The task: find the pressure at which H10C15O2 (P-1) has a maximum zone-centre phonon frequency without LO shift of 3172.88 cm⁻¹, to within 0.50 cm⁻¹. Each run is a PET-OMat-S+D3(BJ) calculation in UPET. Only the settings 0, 0.5, 1 and 2 GPa are available for runs.

At 0 GPa, the first result is 3167.79 cm⁻¹.

The first result, taken at an end of the range, was too low. That leaves settings on one side only, so we go on with 1 GPa, which yields 3172.70 cm⁻¹. This is within the tolerance, so the search stops here.